At what pressure is the mean nearest-neighbour distance of CaS (rock salt) 2.8467 Å, to within 0.0010 Å? We find out with PBE calculations in ABINIT 10.8.3. Runs are possible only at 0, 0.5, 1 and 1.5 GPa.

At 0 GPa, the first result is 2.8548 Å. With the value too high, the search turns to 1 GPa, because pressure usually brings the atoms closer together. The run gives 2.8385 Å.

The last two runs, joined by a straight line, point to about 0.50 GPa. The next run, at 0.5 GPa, the nearest available setting, gives 2.8465 Å. The result is close enough to the target of 2.8467 Å. The search stops here.